**The density across crystals of space group R32 and the search for a chosen value**

Calculations with MACE-MPA-0 in MACE are used to search 14 crystals of space group R32 for one whose density comes to 4.614 g/cm³, allowing a deviation of 0.100 g/cm³, with one candidate calculated at a time.

Already known for each candidate is the mean atomic mass, which the following table lists.

```json
[
  {"candidate": "BaHfAl2O6", "mean atomic mass (u)": 46.58},
  {"candidate": "LaLuSc2O6", "mean atomic mass (u)": 49.98},
  {"candidate": "LaCr2BO6", "mean atomic mass (u)": 34.97},
  {"candidate": "LuGaO3", "mean atomic mass (u)": 58.54},
  {"candidate": "NaLiTa2O6", "mean atomic mass (u)": 48.78},
  {"candidate": "BaSc2B2O7", "mean atomic mass (u)": 30.07},
  {"candidate": "NaLiNb2O6", "mean atomic mass (u)": 31.17},
  {"candidate": "KLiBi2O6", "mean atomic mass (u)": 56.00},
  {"candidate": "AlGaB2O6", "mean atomic mass (u)": 21.43},
  {"candidate": "VAlO3", "mean atomic mass (u)": 25.18},
  {"candidate": "CaZrIn2O6", "mean atomic mass (u)": 45.69},
  {"candidate": "PbTiO3", "mean atomic mass (u)": 60.61},
  {"candidate": "SrSc2PbO6", "mean atomic mass (u)": 48.07},
  {"candidate": "LaSc2SbO6", "mean atomic mass (u)": 44.66}
]
```

Among crystals of space group R32, a higher mean atomic mass has mostly gone together with a higher density in earlier results, which provides a guide for the search.

The first crystal calculated is BaSc2B2O7, which gives 2.753 g/cm³.

Since this is too low, a crystal with a higher mean atomic mass is taken next: CaZrIn2O6, with a mean atomic mass of 45.69 u, which gives 5.621 g/cm³.

From a straight line through the last two results, the target should correspond to a mean atomic mass of roughly 40.21 u, and the nearest remaining candidate, LaSc2SbO6 with 44.66 u, gives 5.524 g/cm³.

Since this is too high, a crystal with a lower mean atomic mass is taken next: LaCr2BO6, with a mean atomic mass of 34.97 u, which gives 5.230 g/cm³.

Because the value exceeds the target, NaLiNb2O6 is tried next, since its mean atomic mass of 31.17 u is lower. It returns 4.389 g/cm³.

Across the five runs carried out, no crystal met the requirement. The guiding rule and the values already obtained indicate that the desired mean atomic mass should lie between 31.17 u and 34.97 u, and because none of the untried candidates falls inside these bounds, the search was brought to an end. The nearest value was found for NaLiNb2O6, namely 4.389 g/cm³.